### Notes on strain along [001] under uniaxial stress and the target transverse strain of CdSe (rock salt)

Target: a transverse strain of -0.40 % for CdSe (rock salt), within 0.04 %. To get there, the strain along [001] under uniaxial stress is changed and each run is calculated in MACE with MACE-MPA-0. Runs can be done only at -1.5, -0.75, +0.75 and +1.5 %.

Starting at -1.5 %, the calculation gives 0.44 %. Current value too high. As a crystal that is stretched in one direction usually shrinks across it, +0.75 % is the setting to try now. It gives -0.20 %. On a linear estimate the target lies at about +1.45 %. The closest setting that can be run is +1.5 %: -0.39 %. That is within the tolerance of the target, so the search stops here.